### A crystal with a chosen minimum direct gap among crystals that contain iodine

Which of 14 crystals that contain iodine has a minimum direct gap of 2.187 eV, within 0.070 eV? Runs with rev-vdW-DF2 in VASP test one candidate at a time. Earlier calculations give the formation energy of each candidate. The table lists them.

```
candidate   structure  formation energy (eV/atom)
CdSnI3Br           Cm                      −0.880
CdPb2I6          P3m1                      −0.905
SrPbAsI           R3m                      −1.111
MgPbI4           R-3m                      −0.912
SrGeI2F2         R-3m                      −1.802
TaI2Cl2          Immm                      −1.166
YbGePI            R3m                      −0.986
PbIBr            P3m1                      −1.038
GeSnI2F2         R-3m                      −1.273
Ag2PbPI          P3m1                      −0.145
SnICl            Pnma                      −1.016
Mg3ICl5          P31m                      −1.932
SnPbI4           R-3m                      −0.882
GeBi2As2I2       R-3m                      −0.258
```

The choice uses a trend seen before in crystals that contain iodine. Crystals of this kind with a higher formation energy mostly have a smaller minimum direct gap.

Run 1 is for GeBi2As2I2. It gives 0.170 eV. This is too low. The next choice is TaI2Cl2, whose formation energy is lower, at −1.166 eV/atom. It gives 1.020 eV. The last result is too low, so the search moves to a lower formation energy. Mg3ICl5 (−1.932 eV/atom) gives 4.612 eV. A linear estimate places the target near a formation energy of −1.415 eV/atom. The next candidate is GeSnI2F2 (−1.273 eV/atom), the closest of those remaining, with a result of 2.046 eV. The result is too low. Next is a crystal with a lower formation energy: SrGeI2F2, with −1.802 eV/atom. It gives 2.221 eV. It matches 2.187 eV within the tolerance. The search ends with this crystal.